**Searching crystals that contain bismuth for a target band gap**

Which of 10 crystals that contain bismuth had a band gap of 0.180 eV, within 0.040 eV? To find out, we calculated the band gap of one candidate at a time, using optB88-vdW in CP2K 2026.2. All structures had been relaxed with PBE+D3(BJ) before we ran the calculations described here. We already had the mean atomic mass of all candidates, as shown in the table below.

```
candidate     structure  mean atomic mass (u)
Bi3SbTe5Se           Pm                 146.6
Bi2Sb2Te4SeS         Cm                 128.3
Nb2PbBi2O9       I4/mmm                  68.2
PbBi6Te10          R-3m                 161.0
Bi2SeO5            Aem2                  72.1
BiSbS3           P2_1/m                  85.4
BiSb3Te3Se3         R3m                 119.4
BiSbTe2Se           R3m                 133.0
YBiTeO2            I4mm                  91.5
TaBiC2             P3m1                 103.5
```

We used a trend seen in earlier results for crystals that contain bismuth: those with a higher mean atomic mass mostly had a smaller band gap. This guided which candidate we picked. The first candidate was Bi3SbTe5Se, and its band gap came out as 0.271 eV. We were above the target. Following the rule of thumb, we tried PbBi6Te10, whose mean atomic mass of 161.0 u is higher. The result was 0.176 eV. That was close enough, and we had found the crystal we were after.